At which share of Zn replaced by Cd does BaZnSeO (Pm) reach a density of 5.55 g/cm³, within 0.02 g/cm³? MACE-MPA-0 calculations in MACE 0.3.16 answer this. Runs are possible only at 0, 25, 50, 75 and 100 %.

The first run, at 50 %, gives 5.49 g/cm³. Too low, and one run shows no direction, so a second run follows at 75 %: 5.55 g/cm³. The target of 5.55 g/cm³ is met within the tolerance, and the search stops here.